The task is to find, among 16 tin-doped crystals, a crystal whose maximum gap near the Fermi level is 0.811 eV to within 0.100 eV. The maximum gap near the Fermi level is computed with r2SCAN in VASP, one crystal after another. Earlier calculations give the change in volume per atom of each candidate, as listed in the table below.

```
candidate,crystal structure,defect,change in volume (%)
In5As2P3,Imm2,"Sn-doped, cell of 30 atoms",1.144
AlGaInSb3,Cm,"Sn-doped, cell of 24 atoms",1.031
AlGaAg2Se4,I-4,"Sn-doped, cell of 32 atoms",2.607
Al2SbAs,P-4m2,"Sn-doped, cell of 32 atoms",1.772
AlGa2InO6,R3,"Sn-doped, cell of 40 atoms",2.921
NaLiGeTeO6,R3,"Sn-doped, cell of 40 atoms",2.659
Al5SbAs3P,R3m,"Sn-doped, cell of 40 atoms",1.255
LiAsF6,R-3,"Sn-doped, cell of 32 atoms",3.727
ZrCoSb,half-Heusler,"Sn-doped, cell of 24 atoms",0.310
Al5InN6,P31m,"Sn-doped, cell of 36 atoms",3.080
LiZnPS4,I-4,"Sn-doped, cell of 35 atoms",2.359
Al4GeO8,C2/m,"Sn-doped, cell of 26 atoms",6.735
Ga2In2As3P,R3m,"Sn-doped, cell of 32 atoms",1.024
Al2Hg3S6,R3,"Sn-doped, cell of 33 atoms",1.677
YAlO3,R32,"Sn-doped, cell of 40 atoms",2.435
GaHO2,Pmn2_1,"Sn-doped, cell of 32 atoms",5.639
```

In earlier work on tin-doped crystals, crystals with a larger change in volume per atom mostly had a larger maximum gap near the Fermi level. We rely on this trend, within tin-doped crystals, to pick the next candidate.

Starting with Sn-doped AlGaInSb3, we find a maximum gap near the Fermi level of 0.201 eV.

As the value falls short of the target, the next candidate is chosen with a larger change in volume per atom. This is Sn-doped Al2Hg3S6 (1.677 %), which yields 0.675 eV.

The linear estimate through the last two points is a change in volume per atom of about 1.862 %. We calculate Sn-doped Al2SbAs, whose change in volume per atom of 1.772 % is closest, and get 0.750 eV.

So this is the crystal we were looking for.